# A beginner's guide to choosing among films that contain tellurium by electron affinity

We want to find, among 11 films that contain tellurium, a crystal with an electron affinity of 4.2 eV, allowing 0.1 eV either way. The electron affinity is calculated for one candidate after another with PBEsol in VASP.

Before we start, it helps to look at the band gap of each candidate, which is known from earlier calculations.

| candidate | crystal structure | film | band gap (eV) |
|---|---|---|---|
| TlBiTeSe(11-20) | R3m | 4.4 Å | 1.23 |
| SrTe(110) | rock salt | 18.7 Å | 1.36 |
| WTeO6(10-10) | R-3 | 7.3 Å | 1.01 |
| Cd2HgTeS2(11-20) | P3m1 | 8.6 Å | 1.14 |
| BaTe(110) | rock salt | 14.7 Å | 1.25 |
| GeSnTeSe(010) | R3m | 8.4 Å | 0.56 |
| BiSbTe2S(010) | Pm | 10.5 Å | 0.53 |
| GaAgTeSe(11-20) | P3m1 | 5.8 Å | 0.96 |
| Ge2SnTe2Se(11-20) | P3m1 | 6.3 Å | 0.36 |
| Zn4TeS3(11-20) | P3m1 | 7.8 Å | 2.01 |
| Hf2Ti2TeO7(100) | – | 12 Å, Te at the surface | 0.50 |

Among films that contain tellurium, earlier results show that the electron affinity is mostly smaller when the band gap is larger. This guides our choice of candidate.

First up is BiSbTe2S(010), for which we obtain 4.4 eV. To bring the value down toward the target, we try GeSnTeSe(010), with a larger band gap of 0.56 eV. The result is 4.1 eV. This lies within the tolerance, so the search ends with this crystal.